How we set the volume per atom of ZrCo6Si3Ge3 (P-6m2) by changing the biaxial strain in the (0001) plane

What we set out to find was the biaxial strain in the (0001) plane that brought the volume per atom of ZrCo6Si3Ge3 (P-6m2) to 12.924 Å³ within 0.020 Å³, using SevenNet-0 calculations in SevenNet. Only the settings 0, +0.8, +1.6 and +2.4 % are admissible for the calculations.

We opened with a run at +2.4 %. It returned 13.201 Å³.

At this point the value was too high. We knew that stretching a crystal usually gives it more volume, so we moved to +0.8 %, which gave 12.927 Å³. So we had hit the target within the tolerance and stopped.